This entry searches 9 crystals of space group Im-3m for a shear modulus of 100.30 GPa, allowing a deviation of 3.00 GPa. Each candidate is calculated separately with PBE in the unnamed plane-wave code. For each of the candidates, the formation energy is already known from previous calculations and is shown below.

| candidate | formation energy (eV/atom) |
|---|---|
| AlFe3Co4 | -0.192 |
| YSc3Cu4 | -0.253 |
| La4Mg3Zn | -0.147 |
| AlRu4Ge3 | -0.354 |
| Sc4Al3Cu | -0.397 |
| Al3Ru4Ge | -0.574 |
| Y3ScCu4 | -0.239 |
| Al3GaCo4 | -0.511 |
| Li4MgHg3 | -0.314 |

For crystals of space group Im-3m, previous results indicate that the shear modulus is mostly lower where the formation energy is higher. The choice of the next candidate is based on this trend.

The search begins with Al3Ru4Ge. Its shear modulus is calculated to be 106.86 GPa.

As the result exceeds the target, the next candidate should have a higher formation energy. Al3GaCo4, with -0.511 eV/atom, gives 101.40 GPa.

Since this result is within the tolerance, the crystal in question is the one looked for.